Target: an elastic constant C12 of 114.0 GPa ± 2.0 GPa, sought among 10 crystals of space group P6/mmm that contain silicon. Each candidate is a separate PET-OMAD-S calculation in UPET 0.3.1. For each candidate, the volume per atom is already known from earlier calculations and is given here.

\begin{tabular}{lr}
\hline
candidate & volume per atom (Å³) \\
\hline
BaLaAl2Si2 & 24.998 \\
LaZn3Si2 & 17.527 \\
CaSi2 & 19.783 \\
YSi2 & 18.599 \\
LaIn3Si2 & 23.672 \\
BaSi2 & 24.409 \\
LaMg3Si2 & 21.465 \\
SrSi2 & 22.090 \\
BaLaSi4 & 22.599 \\
LaAg3Si2 & 18.946 \\
\hline
\end{tabular}

Among crystals of space group P6/mmm that contain silicon, a larger volume per atom has mostly gone with a lower elastic constant C12 in earlier results. The search used this as a guide.

1. Starting with LaMg3Si2, the calculated elastic constant C12 is 45.3 GPa.
2. To bring the value up, a candidate with a smaller volume per atom is needed. YSi2, whose volume per atom is 18.599 Å³, gives 113.0 GPa.

The result lies within the tolerance, which makes this the crystal being looked for.